We search for the strain along [001] under uniaxial stress that brings the density of VPt (Pmma) to 14.506 g/cm³. The tolerance is 0.020 g/cm³. All runs use PET-OMAD-S in UPET. Calculations can be done for 0, +1.5, +3 and +4.5 % and for no other setting.

First run: at 0 %, the value is 14.842 g/cm³. The current value is too high. The next setting follows from physics, because stretching a crystal usually lowers its density. We choose +3 %. It yields 14.607 g/cm³.

The last two runs, joined by a straight line, hit the target near +4.3 %. The closest available setting is +4.5 %, which gives 14.496 g/cm³. The tolerance is met, so the search ends. It took three runs in total.